For ZnSe (wurtzite), the biaxial strain in the (0001) plane is sought at which the strain normal to the plane comes to −0.6 % (within 0.1 %). Calculations with PET-MAD-S 1.6 in UPET were used for this. It should be kept in mind that calculations are possible at -2, -1, +1 and +2 % and at no other settings.

The first run, at +2 %, gives −1.1 %. The value so far is too low. Since a crystal that is stretched in a plane usually gets thinner across it, the next run uses +1 %, which gives −0.6 %. The result is close enough to the target of −0.6 %, and two runs were needed in total.